Which of the crystals with the rock-salt structure has the wanted volume per atom

Which of 9 crystals with the rock-salt structure has a volume per atom of 24.12 Å³, within 0.60 Å³? The volume per atom is calculated for one candidate at a time with LDA+SOC in the unnamed code.

Known beforehand is the mean atomic mass of every candidate:

| candidate | mean atomic mass (u) |
|---|---|
| AgCl | 71.66 |
| InTe | 121.21 |
| CdS | 72.23 |
| LaBi | 173.94 |
| LaS | 85.48 |
| NaI | 74.95 |
| LaSe | 108.94 |
| SnSb | 120.23 |
| KI | 83.00 |

Earlier results on crystals with the rock-salt structure give a trend. Where the mean atomic mass is higher, the volume per atom is mostly larger. The choice of candidate follows it.

1. The first candidate is AgCl. Its volume per atom comes out at 19.19 Å³.
2. Since this falls short of the target, the search moves to a higher mean atomic mass. LaS has 85.48 u and gives 23.97 Å³.

This is the crystal sought. The search took two runs.